For Os (hcp), the pressure is sought that gives a mean nearest-neighbour distance of 2.654 Å, with a tolerance of 0.001 Å. All runs use LDA in Quantum ESPRESSO 7.5. Only the settings 0, 2.5, 5 and 7.5 GPa are available for the calculations.

Starting at 7.5 GPa, the calculation yields 2.641 Å. The current result is too low. It is known that pressure usually brings the atoms closer together, so the search moves to 2.5 GPa, where the value is 2.649 Å. Drawing a straight line through the two latest results puts the target near -0.6 GPa, so the next run is at 0 GPa. It gives 2.654 Å. The result agrees with the target of 2.654 Å to within the tolerance, so the search is complete after three runs.

For reference, the complete set of runs is given below in the order of execution.

| pressure (GPa) | mean nearest-neighbour distance (Å) |
|---|---|
| 7.5 | 2.641 |
| 2.5 | 2.649 |
| 0 | 2.654 |